The question is which uniaxial strain along x brings the energy above the undeformed crystal of K3Sb (P6_3/mmc) to 0.8 meV/atom, within 0.2 meV/atom. Calculations with PBEsol in the unnamed plane-wave code answer it. Runs are available only at -3, -2.25, -1.5 and −0.75 %.

Starting at −2.25 %, the calculation gives 1.8 meV/atom.

The value is too high. Since the energy rises as the crystal is deformed further, the next setting is −0.75 %, which gives 0.2 meV/atom.

Target between −2.25 % and −0.75 %. Intermediate run at −1.5 %: 0.8 meV/atom.

This meets the target. Result: −1.5 %, 0.8 meV/atom, after three runs.